For GaN (wurtzite), the question is what pressure gives an electronic permittivity of 5.840, within 0.020. Runs at different settings were calculated in VASP with PBEsol. Calculations can only be carried out at the following settings: 0, 4, 8 and 16 GPa.

Starting at 8 GPa, the calculated value is 5.634. So far the value is too low, and one run cannot tell which way to go. The second run, at 0 GPa, gives 5.839. The result is within the tolerance, so the search is complete after two runs.